Search among 12 crystals that contain titanium for a volume per atom of 11.8 Å³, within 0.3 Å³. Each candidate is calculated separately with PBEsol, using GPAW. The mean atomic mass is already known for each candidate and is listed below.

| candidate | structure | mean atomic mass (u) |
|---|---|---|
| Ti5NiPb2B | Amm2 | 80 |
| ZrHfTi2Si4 | Pm | 60 |
| ZrTiMo4N6 | P-3m1 | 51 |
| Ti3Co5 | Im-3m | 55 |
| ZrTi2N3 | C2/m | 38 |
| TiTa | R-3m | 114 |
| NaTi2BiO6 | I-42m | 42 |
| Ti3Ta3SiGe2 | P-62m | 96 |
| HfTiGe2 | Pmma | 93 |
| Ti2W5 | C2/m | 145 |
| Zr2TiTaSi4 | Pmm2 | 65 |
| TiMo3N4 | P-3m1 | 49 |

Earlier results for crystals that contain titanium show that those with a higher mean atomic mass mostly have a larger volume per atom. This guides the choice of the next candidate.

1. We start with NaTi2BiO6. The result is 11.3 Å³.
2. Too low. Next is a crystal with a higher mean atomic mass, namely ZrTiMo4N6 (51 u), which gives 10.0 Å³.
3. The rule of thumb fails for ZrTiMo4N6, whose result moved away from the target. So the mean atomic mass is not sufficient as a guide, and the search proceeds. Since the value is below the target, we move to a higher mean atomic mass and take Ti5NiPb2B, whose mean atomic mass is 80 u. The result is 16.3 Å³.
4. The linear estimate from the last two results is a mean atomic mass of about 59 u. The closest remaining candidate is ZrHfTi2Si4, at 60 u, which gives 15.9 Å³.
5. Since the value exceeds the target, we move to a lower mean atomic mass and take Ti3Co5, whose mean atomic mass is 55 u. The result is 11.9 Å³.

The result is within the tolerance, so this is the crystal that was looked for.